Objective: identify which of 13 lead-doped crystals has a change in volume per atom of 4.55 %, within 0.20 %. The change in volume per atom is calculated with PBE in VASP, one candidate at a time.

For each candidate, distance to the site's neighbours is already available from earlier calculations:

| candidate | crystal structure | defect | mean distance to neighbours (Å) |
|---|---|---|---|
| MnPtSb | half-Heusler | Pb-doped, cell of 24 atoms | 2.7762 |
| InCuO2 | P6_3/mmc | Pb-doped, cell of 32 atoms | 2.3675 |
| LiAgF2 | P3m1 | Pb-doped, cell of 36 atoms | 2.3893 |
| TaNbN2 | Pmma | Pb-doped, cell of 32 atoms | 2.4411 |
| ScNiSb | half-Heusler | Pb-doped, cell of 24 atoms | 2.7121 |
| Y3Sc2AlN6 | P3m1 | Pb-doped, cell of 36 atoms | 2.4614 |
| NbMoN2 | P6_3/mmc | Pb-doped, cell of 32 atoms | 2.5021 |
| Fe6PdPt | P4/mmm | Pb-doped, cell of 32 atoms | 2.7250 |
| Al2Ga2GeO8 | C2/m | Pb-doped, cell of 26 atoms | 2.2912 |
| YPtSb | half-Heusler | Pb-doped, cell of 24 atoms | 2.9098 |
| InTl | R-3m | Pb-doped, cell of 32 atoms | 3.4942 |
| PdBi | NiAs type | Pb-doped, cell of 32 atoms | 2.8909 |
| HfTi2CN2 | I4/mmm | Pb-doped, cell of 30 atoms | 2.4128 |

Within lead-doped crystals, earlier results link a larger distance to the site's neighbours to a smaller change in volume per atom in most cases. The selection relies on this.

First run: Pb-doped YPtSb, giving 0.79 %. The result is below the target, so the next candidate has a smaller distance to the site's neighbours: Pb-doped Al2Ga2GeO8, at 2.2912 Å. It gives 6.84 %. By a linear estimate from the last two results, the target lies at a distance to the site's neighbours near 2.5253 Å. Pb-doped NbMoN2, at 2.5021 Å, is the closest remaining candidate and gives 3.06 %. A straight line through the last two results places the target at a distance to the site's neighbours of about 2.4190 Å. Of the remaining candidates, Pb-doped HfTi2CN2 is nearest, at 2.4128 Å, and gives 4.42 %. Pb-doped HfTi2CN2 gives 4.42 %, which meets the target. Search complete.